### Finding a target formation energy among crystals of space group Immm

The target is a formation energy of −0.7695 eV/atom, with a tolerance of 0.1000 eV/atom. The candidates are 11 crystals of space group Immm. The formation energy comes from PBE calculations in the unnamed plane-wave code, one crystal at a time. For each candidate, the mean nearest-neighbour distance is known from earlier calculations. The values follow.

| candidate | mean nearest-neighbour distance (Å) |
|---|---|
| HfTa2C3 | 2.251 |
| Hf3SnO8 | 2.097 |
| YAl2N3 | 2.080 |
| HfSn3O8 | 2.093 |
| HfSi3O8 | 1.818 |
| Mn2Ni5 | 2.501 |
| CdPb2TeSe2 | 3.023 |
| Ni4RuSi10 | 2.350 |
| Ni5Pd2 | 2.503 |
| Mg3Cu2O5 | 2.116 |
| Si3SnO8 | 1.812 |

The choice is guided by earlier results for crystals of space group Immm. In these, a larger mean nearest-neighbour distance mostly comes with a higher formation energy.

First candidate: Ni5Pd2, with a formation energy of 0.0360 eV/atom. The result is above the target. The next candidate should have a smaller mean nearest-neighbour distance. HfTa2C3, at 2.251 Å, gives −0.7929 eV/atom. This crystal is the match. The search took two runs.